We search 10 crystals that contain indium for one with a density of 7.13 g/cm³. A deviation of up to 0.10 g/cm³ is accepted. Each candidate is calculated in turn with SevenNet-0 in SevenNet.

For every candidate, the mean atomic mass is known beforehand. The following table gives it.

```
candidate           mean atomic mass (u)
Y2In (P6_3/mmc)                    97.54
ScGa2In3N6 (C2/m)                  51.08
In2TeO (R-3m)                      93.31
MgIn (CsCl type)                   69.56
Ga3InO6 (Pc)                       42.00
AlIn3N4 (P3m1)                     53.43
ScInSe3 (P6_3/mmc)                 79.34
Li2ScInO4 (I-4m2)                  29.71
Sc6AlInN8 (C2/m)                   32.72
Nb3In (Pm-3n)                      98.38
```

For crystals that contain indium, earlier results link mean atomic mass and density. When the mean atomic mass is higher, the density is mostly higher as well. This guides the search.

We start with Nb3In. The calculation gives 8.59 g/cm³. This result is too high. A crystal with a lower mean atomic mass is tried next. That is ScInSe3, with a mean atomic mass of 79.34 u. It gives 4.81 g/cm³. The last two results define a straight line. That line reaches the target at a mean atomic mass of about 91.03 u. Of the candidates left, In2TeO is nearest (93.31 u). It yields 7.22 g/cm³. With 7.22 g/cm³, In2TeO lies within the tolerance. The search ends after three runs.